We seek a crystal with a shear modulus of 73.84 GPa, within 2.00 GPa, among 11 crystals that contain indium. Each candidate is calculated in turn with MACE-MPA-0, using MACE.

The starting point is the mean nearest-neighbour distance of each candidate, taken from earlier calculations. The table lists them.

| candidate | mean nearest-neighbour distance (Å) |
|---|---|
| LiInPb2O6 (P-31m) | 2.144 |
| AlIn2P2N (Pm) | 2.239 |
| In2Cd3Pt3 (Pmm2) | 2.844 |
| Al3In3As2N4 (P3m1) | 2.131 |
| Mg2In2HgSn (Pm) | 3.100 |
| LuVIn (Fmm2) | 2.945 |
| Cr4InAuSe8 (F-43m) | 2.557 |
| ScGa2InO6 (P-3m1) | 2.003 |
| Y2InN3 (Pmmm) | 2.413 |
| In3Ni5AgAu7 (Amm2) | 2.675 |
| GaInAs2 (R3m) | 2.540 |

Among crystals that contain indium, a larger mean nearest-neighbour distance mostly goes with a smaller value of the shear modulus, according to earlier results. The search uses this relation.

The search starts with GaInAs2, which gives 22.91 GPa. The target lies above this value. The next crystal should have a smaller mean nearest-neighbour distance, and Al3In3As2N4, at 2.131 Å, is chosen. Its result is 38.32 GPa. Since the result is too low, a candidate with a smaller mean nearest-neighbour distance is chosen. ScGa2InO6 has a mean nearest-neighbour distance of 2.003 Å and gives 74.49 GPa. With this result the sought crystal is found. The search is complete.